# Finding the pressure that gives ZrTaGe2 (Pmm2) a target volume per atom

Using PBEsol in Quantum ESPRESSO, I searched for the pressure that gives ZrTaGe2 (Pmm2) a volume per atom of 17.11 Å³, within 0.05 Å³. The available settings are 0, 2.5, 5 and 10 GPa, and I have no runs between them.

The first run, at 0 GPa, gives 17.63 Å³. The last result was too high. Since pressure lowers the volume per atom, the target lies toward 5 GPa, and that run gave 17.08 Å³. This result is within the tolerance, which ends the search after two runs. An interpolation between runs puts exactly 17.11 Å³ at about 4.73 GPa.